Calculations with MACE-MPA-0, performed in MACE 0.3.16, are used to determine the pressure at which the lattice parameter a of NaLiNb2Se6 (R32) equals 6.822 Å to within 0.006 Å. Calculations are available only at the following settings: 0, 1.5, 3 and 6 GPa.

The first run, at 0 GPa, gives 6.946 Å. So far the value is too high. It is known that pressure usually shortens the lattice parameters. The search therefore moves to 1.5 GPa, and the result is 6.904 Å.

The last two results, joined by a straight line, point to about 4.4 GPa. Calculation at the nearest available setting, 3 GPa, returns 6.870 Å. A straight line through the last two results reaches the target at about 5.1 GPa. The nearest available setting, 6 GPa, gives 6.824 Å. This agrees with the target of 6.822 Å within the tolerance, and the search ends after four runs.